Among 11 crystals that contain cadmium, we look for one with a maximum zone-centre phonon frequency without LO shift of 486.13 cm⁻¹ within 9.00 cm⁻¹. The maximum zone-centre phonon frequency without LO shift is calculated for one candidate at a time with PBE+D3(BJ) in CP2K 2026.2.

We list the volume per atom of the candidates in the table below. The values are taken from earlier calculations.

| candidate | structure | volume per atom (Å³) |
|---|---|---|
| ZnCdTeSe | Pmm2 | 28.588 |
| CdHgS2 | R3m | 25.723 |
| CdZnS2 | P3m1 | 22.404 |
| CdPbO2 | P2_1/m | 19.348 |
| Zn4CdTe2S3 | R3m | 24.189 |
| ZnCd2Se3 | I-4m2 | 26.826 |
| CdGeCl6 | R3 | 25.196 |
| CdPbTeSe | Pmm2 | 37.542 |
| CdHgTeSe | Pmm2 | 32.270 |
| CdSiAs2 | I-42d | 24.041 |
| Cd4Te3Se | P-43m | 33.540 |

Among crystals that contain cadmium, a larger volume per atom mostly goes with a lower maximum zone-centre phonon frequency without LO shift. This is known from earlier results. We use it to choose the next candidate. For CdSiAs2, the first candidate, the maximum zone-centre phonon frequency without LO shift is 386.18 cm⁻¹. The value lies below the target. The next choice is CdPbO2, with a smaller volume per atom of 19.348 Å³. It gives 480.78 cm⁻¹. The result agrees with the target of 486.13 cm⁻¹ within the tolerance. This crystal is the one looked for.